This search goes through 13 crystals of space group Amm2 looking for a minimum direct gap of 2.98 eV (tolerance 0.09 eV). Each candidate is calculated on its own, using PBE in CP2K 2026.2. Each candidate's mean nearest-neighbour distance is known from previous calculations and listed below.

| candidate | mean nearest-neighbour distance (Å) |
|---|---|
| Zr2AlTlO6 | 1.987 |
| CaZrSeO2 | 2.372 |
| TiSnO3 | 1.937 |
| Ca2TiSnO6 | 2.013 |
| Al4As3P | 2.440 |
| Ba2SrTi3O9 | 2.063 |
| SrSn2PbO6 | 2.198 |
| Sr2ZrPbO6 | 2.199 |
| ZrSn2Pb3O9 | 2.136 |
| CaTiO3 | 1.982 |
| Si5Ge3 | 2.394 |
| Li5PS4Cl2 | 2.246 |
| Zr3HfO8 | 2.069 |

The choice is guided by earlier results for crystals of space group Amm2, where a larger mean nearest-neighbour distance mostly came with a smaller minimum direct gap.

The first run is Al4As3P, giving 1.57 eV. Too low, so we chose Sr2ZrPbO6, with a smaller mean nearest-neighbour distance of 2.199 Å. It gives 1.03 eV. That went the wrong way for Sr2ZrPbO6. Mean nearest-neighbour distance clearly isn't the whole story, but the search goes on. Since we are below the target, we choose a crystal with a smaller mean nearest-neighbour distance. CaTiO3, at 1.982 Å, gives 2.94 eV. That matches 2.98 eV within the tolerance, so this is our crystal.